Searching crystals of three elements for a given minimum direct gap

Goal: find, among 10 crystals of three elements, a crystal with a minimum direct gap of 3.164 eV, within 0.100 eV. We run G0W0@r2SCAN in VASP on one candidate at a time. Before any of this, the crystal structures were relaxed using r2SCAN.

What we do know up front is the mean atomic mass of every candidate:

| candidate | structure | mean atomic mass (u) |
|---|---|---|
| MgZn3Te4 | P3m1 | 91.4 |
| In7As3P4 | R3m | 82.3 |
| ScSbO4 | Cmmm | 38.5 |
| MgCd2Se3 | P3m1 | 81.0 |
| ZnSiO3 | R-3 | 28.3 |
| CaMg3Se4 | Cm | 53.6 |
| B2AsP | Cm | 31.9 |
| ZrAl2Ru | F-43m | 61.6 |
| HfTi7O16 | P1 | 32.1 |
| GaBP2 | P3m1 | 35.6 |

Earlier results for crystals of three elements show that those with a higher mean atomic mass mostly have a smaller minimum direct gap. We can use that to guide the choice.

The first candidate is ZrAl2Ru, which gives 0.281 eV. Too low. Next is ZnSiO3, whose mean atomic mass is lower at 28.3 u, and it gives 6.763 eV. A straight line through the last two results puts the target at a mean atomic mass of about 46.8 u. The closest remaining candidate is CaMg3Se4, at 53.6 u, and it gives 4.281 eV. If you put the results so far next to the rule that guided the search, the window for mean atomic mass is 53.6 u to 61.6 u. That's where the crystal we're after should be. The trouble is that none of the remaining candidates lands there. Our nearest result is for CaMg3Se4: 4.281 eV.